**Search among films that contain zirconium for a set density of states near the Fermi level**

Using the unnamed code with r2SCAN, we calculate the density of states near the Fermi level of 15 films that contain zirconium one by one until one comes to 0.75 states/eV per atom, within 0.04 states/eV per atom. Known values of the mean nearest-neighbour distance, from earlier calculations, are as follows:

```
candidate           crystal structure                     film  mean nearest-neighbour distance (Å)
ZrHfSi2(100)                        –  11 Å, Zr at the surface                                 2.61
ZrC(110)                    rock salt                    8.3 Å                                 2.27
ZrHfTiN3(010)                    Imm2                    8.9 Å                                 2.13
Zr2AlC(10-10)                P6_3/mmc                   14.2 Å                                 2.42
ZrTa2N3(10-10)                  P-62m                    9.2 Å                                 2.06
ZrRu(110)                   CsCl type                    9.1 Å                                 2.74
Zr2Ag(001)                     I4/mmm                    6.0 Å                                 2.97
Zr3Ti3SiGe2(10-10)              P-62m                   18.2 Å                                 2.67
Zr4AgAu(110)                   P4/mmm                    6.9 Å                                 2.92
LuZrS2(001)                         –  11 Å, Zr at the surface                                 2.64
Zr2Cu(001)                     I4/mmm                   16.6 Å                                 2.83
ZrCoBC(100)                    P4/nmm                    6.7 Å                                 1.82
Zr2TiN3(10-10)                      –   8 Å, Ti at the surface                                 2.20
Zr3O2(10-11)                     R-3c                    9.2 Å                                 2.19
Th3ZrSi2Ge2(010)                    –  12 Å, Zr at the surface                                 2.80
```

Among films that contain zirconium, a larger mean nearest-neighbour distance has mostly gone with a higher density of states near the Fermi level in earlier results, and the search uses this as a guide.

1. The first result, for Zr3O2(10-11), is 0.55 states/eV per atom.
2. To raise the value, the next candidate has a larger mean nearest-neighbour distance. This is Zr2AlC(10-10) at 2.42 Å, giving 0.47 states/eV per atom.
3. With Zr2AlC(10-10), the result moved away from the target despite its mean nearest-neighbour distance. The mean nearest-neighbour distance is therefore not all that counts, and we continue. To raise the value, the next candidate has a larger mean nearest-neighbour distance. This is LuZrS2(001) at 2.64 Å, giving 0.51 states/eV per atom.
4. Since the value is below the target, we turn to Zr2Cu(001), with a larger mean nearest-neighbour distance of 2.83 Å. It returns 1.27 states/eV per atom.
5. A straight line through the last two results puts the target at a mean nearest-neighbour distance of about 2.70 Å. Of the remaining candidates, Zr3Ti3SiGe2(10-10) comes nearest (2.67 Å), and it gives 0.73 states/eV per atom.

This is within the tolerance, so this crystal is the one sought.